Goal: an ionisation energy of 5.571 eV, within 0.050 eV, among 8 single layers. Candidates are calculated singly with PBE in Quantum ESPRESSO 7.5. The structures used here come from an earlier relaxation with LDA.

Table: band gap for each candidate, taken from earlier calculations.

```
candidate    band gap (eV)
MoSeS                  1.8
MnSnP2Se4S2            0.7
MoS2                   1.9
CrSBr                  0.5
GaSBr                  1.5
MnSnP2Se6              0.7
SnSe2                  0.8
TiO2                   2.9
```

Among single layers, a larger band gap mostly goes with a higher ionisation energy, as earlier results show. The search uses this to pick candidates.

The first candidate is MoS2, with an ionisation energy of 5.909 eV. This is too high, so the next candidate has a smaller band gap: GaSBr, at 1.5 eV. It gives 6.209 eV. Against the rule of thumb, GaSBr moved the value away from the target. The band gap alone does not decide the outcome. Since the result lies above the target, a crystal with a smaller band gap is taken next: SnSe2, at 0.8 eV, which gives 5.910 eV. Above the target: the next choice is CrSBr, with a smaller band gap of 0.5 eV, giving 5.595 eV. That meets the tolerance. The search ends here after four runs.